A screen of crystals of space group R-3m that contain sulfur by transverse speed of sound

To find which of 9 crystals of space group R-3m that contain sulfur reached a transverse speed of sound of 1.64 km/s, within 0.05 km/s, candidates were calculated singly with PET-OMat-S in UPET 0.3.1. The mean atomic mass was already known for every candidate, as the table below lists.

```
candidate   mean atomic mass (u)
Cd4SnSe3S2                    87
Ge8Te4SeS3                    79
Mn2TeS                        67
Li4SeS                        23
Pb8Te4SeS3                   146
PtSn3Se2S6                    75
Sn8Te4SeS3                   102
KAsS2                         45
ZnSnS2                        62
```

The choice of candidates drew on a pattern seen earlier in crystals of space group R-3m that contain sulfur: where the mean atomic mass was higher, the transverse speed of sound was mostly lower.

Li4SeS was calculated first. Its transverse speed of sound came to 3.45 km/s.

Too high, and the search moved to a higher mean atomic mass, choosing Pb8Te4SeS3 (146 u), which gave 1.67 km/s.

The match was close enough to 1.64 km/s, and the search among the crystals ended with this one.